## Adjustment of strain along [0001] under uniaxial stress for a prescribed density of AlGa2InSb4 (R3m)

Sought: the strain along [0001] under uniaxial stress that gives AlGa2InSb4 (R3m) a density of 5.166 g/cm³, within 0.009 g/cm³. All runs were made with r2SCAN in VASP 6.6.1. No settings other than -3, -1.5, 0, +1.5 and +3 % were considered in the calculations.

The first run, at −3 %, gives 5.303 g/cm³. The next run used −1.5 %, which gave 5.258 g/cm³. This setting was chosen on the side indicated by physics, since stretching a crystal usually lowers its density and the preceding value was too high.

The target is estimated at about +1.6 % by a straight line through the two latest runs. The nearest setting that can be used is +1.5 %, and it gives 5.166 g/cm³. The target 5.166 g/cm³ is thereby reached within the tolerance, and no further runs were made.